### Solution: the share of Se replaced by Te needed for a given maximum zone-centre vibration frequency of InAgSe2 (R-3m)

Problem: find the share of Se replaced by Te for which the maximum zone-centre vibration frequency of InAgSe2 (R-3m) is 150.7 cm⁻¹, within 3.0 cm⁻¹. Method: calculations with r2SCAN, carried out in the unnamed plane-wave code. We are restricted to runs at 0, 16.7, 50, 83.3 and 100 %.

A first run is made at 0 %, and it gives 175.5 cm⁻¹.
Next comes 16.7 %, which gives 171.7 cm⁻¹. It is chosen because the first run, made at the extreme setting, gave a value that was too high, so only settings on the opposite side are left to try.
Since the last step helped but fell short, the next run goes further, to 50 %, and gives 161.0 cm⁻¹.
A straight line through the last two runs reaches the target at about 82 %. The nearest available setting is 83.3 %, which gives 144.5 cm⁻¹.
The search ends without a match. The results for 50 % and 83.3 %, which sit next to each other among the available settings, lie on either side of 150.7 cm⁻¹, and neither is within the tolerance. The best of them is 83.3 % with 144.5 cm⁻¹. A straight line between them meets the target near 71 %.